# Tuning the transverse strain of RuO2 (rutile) by strain along [001] under uniaxial stress

At which strain along [001] under uniaxial stress does the transverse strain of RuO2 (rutile) reach 0.264 %, within 0.040 %? This is determined by calculations with PBEsol in the unnamed plane-wave code. The available settings are limited to -1, -0.5, +0.5 and +1 %.

The search begins at -0.5 %, which gives 0.190 %. The value so far is too low. Since a crystal that is stretched in one direction usually shrinks across it, the next setting was taken on the side this indicates: -1 %, which gave 0.384 %. No available setting reaches 0.264 % within the tolerance. The target falls between the results at -1 % and -0.5 %, two neighbouring settings. Of these, -0.5 % is closer, with 0.190 %. A linear estimate between the two results places the target at about -0.69 %.